This section determines the biaxial strain in the (001) plane at which Al2AsP (P-4m2) has a density of 3.022 g/cm³, to within 0.005 g/cm³, using GFN1-xTB calculations in tblite 0.8.0. I could run the calculations only at the following settings: 0, +1.5, +3 and +4.5 %.

The first run, at +4.5 %, gave 2.993 g/cm³.

It is known that stretching a crystal usually lowers its density. Because the current value was too low, this pointed to +3 % as the next setting, and the run there gave 3.022 g/cm³. With this value inside the tolerance, I ended the search, having made two runs.